For MgS (rock salt), we look for the share of Mg replaced by Ba at which the bulk modulus comes to 79 GPa, allowing 2 GPa either way. We use PBEsol in VASP 6.6.1 for each calculation. Only the settings 0, 25, 50, 75 and 100 % can be used for the runs, so we have to pick from this list.

Our first run is at 75 %. It gives 50 GPa. Too low. To see which way the value moves, we need a second run, this time at 50 %. It gives 54 GPa. Since the last step helped but fell short, the next run goes further, to 0 %. It gives 79 GPa. This falls within the tolerance, so the search is finished.